# The band gap of SnSeS (P3m1) as a function of number of layers

Using PBE+D3 in SIESTA, we looked for the number of layers at which the band gap of SnSeS (P3m1) comes to 0.58 eV, allowing a deviation of 0.02 eV. We took structures that had already been relaxed with PBE+D3(BJ). The available runs are restricted to 1, 2, 3 and 4 layers, and intermediate settings were not computed.

At 1 layer, the starting point, the result is 0.98 eV. With the first run at an extreme setting giving too high a value, there was only one way to go, and 3 layers was run next, giving 0.74 eV. Since the value moved toward the target without reaching it, we went on to 4 layers, which yields 0.59 eV. This is within the tolerance, which ends the search after three runs.